Target transverse strain of Co2PdPbO4 (P2/m): scan over strain along [010] under uniaxial stress

The question was at which strain along [010] under uniaxial stress the transverse strain of Co2PdPbO4 (P2/m) would come to -0.147 %, with a tolerance of 0.030 %. Calculations with PET-OMat-S in UPET 0.3.1 were used to answer it. Only the settings -1.5, -0.75, +0.75 and +1.5 % were accessible to the calculations.

The search began with a run at -0.75 % and a result of 0.164 %.

The next setting followed from physics: a crystal that is stretched in one direction usually shrinks across it. As the value was too high, we ran +1.5 %, which gave -0.307 %.

A straight line through the last two runs reached the target at about +0.74 %. The nearest available setting was +0.75 %, which gave -0.153 %.

That met the target: at +0.75 %, the result was -0.153 %, after three runs in total.